# Search for a given ionisation energy among films that contain oxygen

Among 10 films that contain oxygen, one with an ionisation energy of 6.89 eV, within 0.08 eV, was sought. Candidates were calculated one after another with HSE06, using VASP. The geometries used here came from an earlier relaxation with r2SCAN. Values of band gap from earlier calculations were available for all candidates and are given below.

| candidate | crystal structure | film | band gap (eV) |
|---|---|---|---|
| TaVO5(001) | P2_1/m | 12.4 Å | 1.9 |
| La2ZnNiO6(11-20) | R-3 | 8.2 Å | 1.6 |
| V2Zn2O7(110) | C2/m | 10.1 Å | 3.8 |
| Sr2ZrTiO6(100) | I4/m | 11.2 Å | 4.5 |
| AuO(110) | P2_1/c | 10.9 Å | 0.5 |
| SnO2(0001) | P3_221 | 6.3 Å | 2.9 |
| KTcO4(001) | I4_1/a | 12.6 Å | 4.8 |
| LaVO4(110) | I4_1/amd | 7.9 Å | 4.4 |
| ThGeO4(001) | I4_1/a | 14.3 Å | 5.6 |
| Ag2O(111) | Pn-3m | 11.1 Å | 1.4 |

Earlier results for films that contain oxygen showed that those with a larger band gap mostly had a higher ionisation energy, and this guided the choice of candidates. The search began with SnO2(0001), which gave 8.91 eV. The value lay above the target, so Ag2O(111), with a smaller band gap (1.4 eV), followed. It gave 5.74 eV. The straight line through the last two points reached the target at a band gap near 1.9 eV. The next candidate was therefore TaVO5(001), whose band gap is 1.9 eV. It gave 6.85 eV. As this crystal met the target of 6.89 eV, it was taken as the result of the search.